The question is which pressure brings the mean nearest-neighbour distance of CdCu2SiSe2S2 (Fmm2) to 2.2585 Å within 0.0008 Å. I calculate this with PBEsol+D3 in SIESTA. Only the settings 0, 0.5, 1 and 2 GPa can be calculated here.

The run at 0 GPa comes first and gives 2.2664 Å. Because pressure usually brings the atoms closer together and the current value is too high, the next setting to try is 0.5 GPa. It gives 2.2622 Å.

From a straight line through the last two points, the target should lie at about 0.94 GPa. The closest setting I can use is 1 GPa, and it gives 2.2583 Å. That is close enough to 2.2585 Å: 1 GPa gives 2.2583 Å. I needed three runs.